MgGaAu (P-62m): vary biaxial strain in the (11-20) plane until the in-plane stress is 1.2 GPa (tolerance 0.3 GPa). Calculated with PBEsol using VASP 6.6.1. Runs are available only at -2, -1, +1 and +2 %.

Initial setting −2 %, result −2.7 GPa. Because more stretching needs more tensile stress, a value that is too low calls for a step toward −1 %. Run at −1 %: −1.3 GPa. A line through the last two results gives about +0.8 %. Nearest setting is +1 %, result 1.3 GPa. The result is close enough to 1.2 GPa. Search ends.